I ask which of 12 crystals of space group I4/m that contain oxygen has a Young's modulus of 233 GPa, within 7 GPa, and calculate the Young's modulus for one candidate at a time with MACE-MPA-0 in MACE 0.3.16. From earlier calculations, the candidates have the volumes per atom shown here.

```
candidate  volume per atom (Å³)
Ca4ZnO5                    13.3
Ba4CaO5                    20.3
Ba4PbO5                    21.2
Na4RhO4                    13.7
Ba4SrO5                    21.0
Ba2NbSnO6                  14.9
Na4RuO4                    13.9
ZnCd4O5                    12.9
Zr4HfO10                   11.3
Mg4CdO5                    10.5
Mg4ZnO5                     9.7
Na4PtO4                    13.9
```

I choose candidates with the help of earlier results for crystals of space group I4/m that contain oxygen: in these, the volume per atom and the Young's modulus mostly move in opposite directions, so a larger volume per atom points to a lower Young's modulus. Beginning with Ba2NbSnO6, I get 166 GPa. That is too low, so I turn to a crystal with a smaller volume per atom: Zr4HfO10, whose volume per atom is 11.3 Å³. It gives 229 GPa. With this result the crystal matches the target, and I stop.